Target: a lattice parameter a of 6.863 Å (within 0.004 Å) for Li2NbBiSe6 (P4/m). The pressure is varied and each setting is calculated with PBEsol in VASP 6.6.1. Calculations are available only at 0, 0.5, 1 and 2 GPa.

Starting at 0 GPa, the run gives 6.940 Å. The last result is too high. As pressure usually shortens the lattice parameters, the next candidate is 1 GPa, whose run gives 6.899 Å. By linear estimate from the last two runs, the target lies near 1.88 GPa. The run at 2 GPa, the closest setting available, gives 6.861 Å. This is within the tolerance of the target, and the search ends after three runs.

The table below gives every run in the order it was made.

| pressure (GPa) | a (Å) |
|---|---|
| 0 | 6.940 |
| 1 | 6.899 |
| 2 | 6.861 |